Matching a desired mean nearest-neighbour distance within a set of crystals of space group P2/m

To find a crystal among 9 crystals of space group P2/m whose mean nearest-neighbour distance is 2.524 Å, within 0.020 Å, we run PBE+D3(BJ) calculations in VASP for one candidate at a time. Below we list the mean atomic mass of all candidates, which is already known.

| candidate | mean atomic mass (u) |
|---|---|
| VSbSe4 | 81.4 |
| NbSnSe4 | 87.9 |
| NbGaS4 | 48.5 |
| VInSe4 | 80.3 |
| ZrHf2TiTe8 | 126.4 |
| HfReSe4 | 113.4 |
| AlCuCl4 | 38.7 |
| Sb4Te5Se | 120.4 |
| Zr2HfTaSe8 | 97.8 |

Earlier results for crystals of space group P2/m show that those with a higher mean atomic mass mostly have a larger mean nearest-neighbour distance. This guides the choice of the next candidate.

The first candidate is AlCuCl4, and its mean nearest-neighbour distance comes out as 2.348 Å. This is too low, so we turn to a crystal with a higher mean atomic mass: VInSe4, with 80.3 u. It gives 2.527 Å. This crystal is the one we were looking for, found after two runs.